Setting the biaxial strain in the (001) plane for a given density of AlIn7AsP7 (Pm)

The density of AlIn7AsP7 (Pm) is to be brought to 4.42 g/cm³, within 0.01 g/cm³, by choice of the biaxial strain in the (001) plane. Runs at several settings are calculated with MACE-MPA-0 in MACE. Only the settings 0, +0.5, +1 and +1.5 % can be used for the runs.

A starting run at 0 % yields 4.45 g/cm³. It is known that stretching a crystal usually lowers its density. With the current value too high, the search was therefore moved to +1 %, which gave 4.39 g/cm³. The linear estimate from the last two runs is about +0.50 %. At +0.5 %, the closest setting available, 4.42 g/cm³ is obtained. This result is accepted, as it falls within the tolerance of the target. The search required three runs.